For AlSb (zinc blende), the strain along [110] under uniaxial stress is varied until the calculated volume per atom equals 28.83 Å³ within 0.02 Å³. All runs use PBEsol in the unnamed plane-wave code. Calculations are available only at the settings -2.4, -1.6, -0.8 and 0 %.

The first run, at 0 %, gives 29.18 Å³. It is established that stretching a crystal usually gives it more volume. Since the value so far is too high, the search moved to −1.6 %, where the calculation gave 28.95 Å³. The last two results, joined by a straight line, point to about −2.43 %. Since the nearest available setting is −2.4 %, the next run is made there. It gives 28.83 Å³. This meets the target of 28.83 Å³ within the tolerance, and the search concludes after three runs.